### Selection by elastic constant C11 among crystals of space group P3m1 that contain carbon

Calculations with MACE-MPA-0 in MACE are used to identify, among 14 crystals of space group P3m1 that contain carbon, a crystal with an elastic constant C11 of 94.70 GPa, within 20.00 GPa. Candidates are taken one at a time.

The candidates and their formation energies, taken from earlier calculations, are as follows.

| candidate | formation energy (eV/atom) |
|---|---|
| HfNb2CN2 | -1.09 |
| HfSi3Ge2C2 | 0.03 |
| ZnSiCS | -0.11 |
| Si5SnC6 | -0.03 |
| Si3C | 0.25 |
| TiTa2SiC4 | -0.09 |
| Ge3Sn2C | 0.38 |
| Si4SnC5 | 0.01 |
| Hf2TiC2N | -1.27 |
| Ti2NiCN2 | -0.80 |
| HfTa3C2O2 | -1.03 |
| HfW5CN5 | -0.32 |
| HfTi2CN2 | -1.51 |
| NbSi3Ge2C2 | 0.06 |

The choice was guided by a trend found in earlier results for crystals of space group P3m1 that contain carbon: where the formation energy is higher, the elastic constant C11 is mostly lower.

1. Starting with HfW5CN5, the calculated value is 597.85 GPa.
2. The result lies above the target, so Si3C, whose formation energy is higher at 0.25 eV/atom, is calculated next. It yields 100.79 GPa.

This crystal is therefore the one sought.